Which biaxial strain in the (001) plane gives Al4Sb3As (Amm2) the wanted density

For Al4Sb3As (Amm2), the biaxial strain in the (001) plane is sought that brings the density to 4.03 g/cm³, within 0.01 g/cm³, using PBE calculations in VASP 6.6.1. Calculations are available only at -0.8, 0, +0.8 and +1.6 %.

Starting at +1.6 %, the value is 3.93 g/cm³. The current value is too low, and stretching a crystal usually lowers its density. This points to +0.8 % as the next setting. It gives 3.96 g/cm³.

A straight line through the last two runs reaches the target at about -1.07 %. The nearest available setting, -0.8 %, gives 4.03 g/cm³. This is within the tolerance, so the search ends.